**Setting the transverse strain of AlNi (CsCl type) through the strain along [111] under uniaxial stress**

The goal is a transverse strain of -0.385 % for AlNi (CsCl type), within 0.040 %. We look for the strain along [111] under uniaxial stress that gives it. The runs use PBE in Quantum ESPRESSO. There are runs at -2, -1, +1 and +2 %. Those are the only settings we can use.

Start with -2 %. The value comes out at 0.424 %. The value came out too high. What we know is that a crystal that is stretched in one direction usually shrinks across it. So +1 % is the sensible next step. It gives -0.180 %. A linear estimate from the last two points puts the target near +2.0 %. We run at +2 %, the closest available setting. That gives -0.393 %. This is close enough to -0.385 %. We are done, after three runs.